### Adjusting biaxial strain in the (100) plane to reach a target band gap in TiPbN2 (P4/nmm)

Goal: find the biaxial strain in the (100) plane at which the band gap of TiPbN2 (P4/nmm) equals 0.25 eV to within 0.01 eV. Method: r2SCAN calculations in VASP 6.6.1. For this question, the set of allowed settings is fixed: -3.6, -2.4, -1.2 and 0 %.

The first run, at 0 %, gives 0.39 eV. The result of the first run, made at the edge of the range of settings, was above the target. This leaves settings on one side only. Of these, −2.4 % is run next, with the result 0.29 eV. A linear estimate from the last two runs puts the target near −3.4 %. We use the closest available setting, −3.6 %. It gives 0.25 eV. The result meets the target of 0.25 eV within the tolerance. The search stops here.